## Choice of the biaxial strain in the (0001) plane for a given minimum direct gap of Al3In3PN5 (P3m1)

Calculations with r2SCAN0 in VASP are used to find at which biaxial strain in the (0001) plane the minimum direct gap of Al3In3PN5 (P3m1) comes to 0.803 eV, within 0.020 eV. The geometries used here come from a prior r2SCAN relaxation. Calculations can be done at -0.75, 0, +0.75 and +1.5 % only.

First run: 0 %, giving 0.586 eV.

The value is below the target. To find the direction, we run at -0.75 % and get 0.448 eV.

From a straight line through the last two points, the target lies at about +1.18 %. The run at +1.5 % gives 0.800 eV.

The value 0.800 eV at +1.5 % meets the target of 0.803 eV. This took three runs.